We wish to determine the biaxial strain in the (0001) plane for which CdPbTe2 (R-3m) has a density of 7.33 g/cm³, allowing a tolerance of 0.01 g/cm³. Each trial is a calculation with PBE, carried out in CP2K. Only the settings -0.5, 0, +0.5 and +1 % may be used for runs. Intermediate values are not accessible.

The first run, at 0 %, gives 7.39 g/cm³. We know from physics that stretching a crystal usually lowers its density. With the present value too high, the appropriate next setting is +0.5 %, and the calculation there gives 7.36 g/cm³. A straight line through the last two runs reaches the target at about +1.00 %. The nearest available setting is +1 %, which gives 7.33 g/cm³. This value is close enough to 7.33 g/cm³, and the search is complete after three runs.

We now collect the runs described above in a single table, keeping the order in which they were made.

| strain (%) | density (g/cm³) |
|---|---|
| 0 | 7.39 |
| 0.5 | 7.36 |
| 1 | 7.33 |